For SnS2 (P6_3mc), the density should reach 4.43 g/cm³, within 0.01 g/cm³. The biaxial strain in the (0001) plane needed is found with rev-vdW-DF2 in VASP. Calculations are available only at -1, 0, +1 and +2 %.

Starting at 0 %, the value is 4.39 g/cm³.

-1 % comes next and gives 4.44 g/cm³. It was chosen because the value so far is too low and stretching a crystal usually lowers its density.

That lies close enough to the target of 4.43 g/cm³, and the search stops here.

By interpolation, the value 4.43 g/cm³ itself lies at about -0.80 %.